Screening crystals that contain copper for a target elastic constant C12

Target: an elastic constant C12 of 42 GPa within 4 GPa, among 10 crystals that contain copper. Each candidate is calculated in turn with PBE+D3(BJ) in VASP 6.6.1. From previous calculations, the candidates have the following volumes per atom:

| candidate | volume per atom (Å³) |
|---|---|
| CuI2 (P4/mmm) | 37.385 |
| GaCuO2 (P4mm) | 12.270 |
| CuIBr (P-4m2) | 28.119 |
| CuAsPCl (P3m1) | 18.210 |
| CuSnO2 (I4mm) | 15.689 |
| Cu2ICl (P4mm) | 21.617 |
| CuO (P4_2/mmc) | 10.947 |
| CuBr2 (P4/mmm) | 29.635 |
| CuSnO2 (P4mm) | 15.302 |
| CuCl2 (P4/mmm) | 24.974 |

Previous results for crystals that contain copper mostly pair a larger volume per atom with a lower elastic constant C12, and candidates are chosen accordingly.

GaCuO2 first. Its elastic constant C12 comes out as 121 GPa.

Above the target, so a larger volume per atom is tried next. CuBr2, at 29.635 Å³, gives 40 GPa.

Close enough to 42 GPa, so this is the crystal sought.